**The formation energy of crystals that contain titanium: a search for a target value**

Our goal is a formation energy of -1.3591 eV/atom, within 0.1000 eV/atom, and the candidates are 16 crystals that contain titanium. Each is calculated separately with PBE using CP2K.

The table below lists, for each candidate, the mean nearest-neighbour distance obtained in earlier calculations.

```
candidate   structure  mean nearest-neighbour distance (Å)
TiTaWC3          P3m1                                 2.19
TiAl2Co2W        Imm2                                 2.52
ZrTiO4           P2/c                                 1.96
TiVWC             R3m                                 2.28
TiNbV2N4         P3m1                                 2.01
TiTa2NbRu4       Cmmm                                 2.70
TiNiSi2        P4/mmm                                 2.60
ZrTi2SiO8         P-1                                 1.88
HfTi2MoC4        P2/m                                 2.18
HfTiWMoSi4       Pmm2                                 2.62
Ba2TiVO6       P4/mmm                                 2.16
ZrHfTi2O8        Imm2                                 1.98
TiSnO4         P2_1/c                                 2.00
Ti2VCN2          Imm2                                 2.08
Ti2RuSeS2          C2                                 2.43
TiTaC             R3m                                 2.13
```

Among crystals that contain titanium, a larger mean nearest-neighbour distance has mostly gone together with a higher formation energy in earlier results, and the search uses this to decide which candidate to try. We start with TiTaC, for which the calculation gives -0.6373 eV/atom. Since the value lies above the target, we turn to a crystal with a smaller mean nearest-neighbour distance, namely ZrTiO4 with 1.96 Å, and obtain -3.2091 eV/atom. A linear estimate from the last two results places the target at a mean nearest-neighbour distance of roughly 2.08 Å. Among those left, Ti2VCN2, with 2.08 Å, is nearest, and its result is -1.3170 eV/atom. This is within the tolerance around the target of -1.3591 eV/atom, so the crystal sought has been found.